Problem: at which biaxial strain in the (010) plane does the in-plane stress of Fe3Ni3Pt2 (Pmmm) reach 1.347 GPa, to within 0.300 GPa? This is answered by calculations with PBEsol in VASP. Only -1, -0.5, +0.5 and +1 % may be used as settings for the runs.

At -1 % the result is -3.239 GPa. The current result is too low. Given that more stretching needs more tensile stress, -0.5 % is the sensible next choice, and it yields -1.582 GPa. A straight line through the two latest results meets the target near +0.38 %, so the next run is at +0.5 %: 1.473 GPa. That lies within the tolerance, and the search is complete after three runs.